**Picking one of the crystals that contain niobium by its bulk modulus**

The question: which of 12 crystals that contain niobium has a bulk modulus of 264.30 GPa, within 6.00 GPa? The bulk modulus is calculated with PET-MAD-S 1.6 in UPET, one candidate at a time. For each candidate, earlier calculations provide the formation energy. These values are collected below.

| candidate | structure | formation energy (eV/atom) |
|---|---|---|
| NbMoSiC | R3m | −0.3053 |
| Ta3Nb2 | I4/mmm | −0.0013 |
| NbAgRu2 | Heusler | 0.0924 |
| NbAuGeC | R3m | 0.2144 |
| NbW2MoSi8 | P2/m | −0.3879 |
| Ta2NbN3 | Imm2 | −1.3606 |
| NbSi2 | P6_222 | −0.5341 |
| Ta2NbN3 | P-6 | −1.2985 |
| ZrNb4C2N3 | R3m | −1.1145 |
| Nb4CN3 | Pmn2_1 | −1.1731 |
| TiTaNb2C4 | P2/m | −0.8174 |
| Nb4P4Se3S | C2 | −0.8631 |

Among crystals that contain niobium, a higher formation energy mostly goes with a lower bulk modulus. Earlier results show this. It guides which candidate to try next.

Starting with NbAgRu2, we obtain 209.82 GPa. Too low. The next choice is NbW2MoSi8, whose formation energy is lower, at −0.3879 eV/atom. Its result is 186.00 GPa. NbW2MoSi8 did not behave as the rule of thumb predicts. Its result is further from the target. The formation energy is only part of the picture. We are below the target. We pick a crystal with a lower formation energy. That is ZrNb4C2N3, with −1.1145 eV/atom, and it gives 263.08 GPa. The target was 264.30 GPa. This crystal meets it, so the search stops here.